Which of 12 crystals that contain nitrogen has an effective electron mass of 0.25 mₑ, within 0.02 mₑ? To find out, I calculated the effective electron mass for one candidate at a time. I used PBEsol in VASP.

The table below lists the minimum direct gap of each candidate. These values come from earlier calculations.

| candidate | minimum direct gap (eV) |
|---|---|
| AlBN2 (P-4m2) | 2.9 |
| Sc2AlGa3N6 (P2/m) | 1.4 |
| Al2PN (Pmc2_1) | 0.6 |
| GaInB2N4 (Cm) | 1.9 |
| InAlN2 (Pmc2_1) | 1.3 |
| Hf3Ge3N8 (C2) | 1.7 |
| YSc3Ga2N6 (Cm) | 1.9 |
| ScAlIn2N4 (P2/m) | 1.4 |
| Sc5In2N7 (I-4m2) | 1.7 |
| LuHfNO2 (Pmma) | 1.2 |
| Al4GaP4N (Imm2) | 0.6 |
| Hf2N2O (C2/c) | 2.0 |

The choice of candidate follows earlier results. For crystals that contain nitrogen, the minimum direct gap and the effective electron mass mostly rise together. The search begins with InAlN2. Its effective electron mass is 0.17 mₑ. This result is too low. So the next candidate should have a larger minimum direct gap. I chose Hf3Ge3N8, with a minimum direct gap of 1.7 eV. It gives 0.61 mₑ. The value lies above the target. A crystal with a smaller minimum direct gap is therefore next. This is Sc2AlGa3N6, at 1.4 eV. The result is 0.24 mₑ. The result lies within the tolerance. This crystal is the answer, found after three runs.